### InP (zinc blende): finding the right biaxial strain in the (111) plane for a target in-plane stress

Here's the question. At what biaxial strain in the (111) plane does the in-plane stress of InP (zinc blende) reach -2.1 GPa, within 0.2 GPa? We answer it with Vashishta calculations in LAMMPS 22 Jul 2025. Runs are possible at -1.5, -0.75, +0.75 and +1.5 %. That's the full list.

Start with +1.5 %. It comes out at 1.9 GPa. Right now we are too high. Here is the physics: more stretching needs more tensile stress. That points to -0.75 %. The result is -1.0 GPa.

The straight line through the last two results reaches the target near -1.60 %. So next is -1.5 %, the closest we have. That gives -2.1 GPa. That is inside the tolerance. We end the search after three runs.